Calculations with UPET at the PET-OMat-S level are used to find the pressure at which Al2SbP (R3m) has a change in volume per atom of −7.924 % ± 0.400 %. The permitted settings are 2, 4, 6 and 8 GPa. No other values can be requested.

The first run, at 8 GPa, gives −10.166 %.

6 GPa is run second. The first run used an extreme setting and gave too low a value, which leaves only settings on one side. The value for 6 GPa is −8.089 %.

This is within the tolerance, and the search ends.